We vary the biaxial strain in the (001) plane for Na2GeO3 (Cmc2_1). The goal is a mean nearest-neighbour distance of 1.961 Å, within 0.002 Å. The calculations use SevenNet-l3i5 in SevenNet 0.13.0. The calculations can be done only at 0, +0.75, +1.5 and +2.25 %.

At 0 %, the first run gives 1.947 Å. So far the result is too low. Since stretching a crystal usually moves its atoms apart, we move to +1.5 %. The result is 1.964 Å.

The target lies between the results at 0 % and +1.5 %. So the next run is at +0.75 %, between the two. It gives 1.955 Å. The settings +0.75 % and +1.5 % sit next to each other, and 1.961 Å lies between their results. The tolerance is not met by either. The nearest result is 1.964 Å, from +1.5 %. A straight line through both results crosses 1.961 Å at about +1.25 %.